### MgZnO2 (R3m): the biaxial strain in the (0001) plane for a given mean nearest-neighbour distance

Wanted is the biaxial strain in the (0001) plane at which the mean nearest-neighbour distance of MgZnO2 (R3m) comes to 1.9651 Å, give or take 0.0010 Å. The answer comes from calculations with PET-MAD-S 1.6 in UPET 0.3.1. Results can be obtained at -0.75, 0, +0.75 and +1.5 % only.

The first run, at 0 %, gives 1.9674 Å. So far the value is too high. It is known that stretching a crystal usually moves its atoms apart. This points to −0.75 % as the next setting. The result is 1.9617 Å. No setting meets the target. The target 1.9651 Å falls between the results for −0.75 % and 0 %, which are neighbours. Both miss the tolerance. The nearer one is 0 %, at 1.9674 Å. Linear interpolation gives about −0.30 %.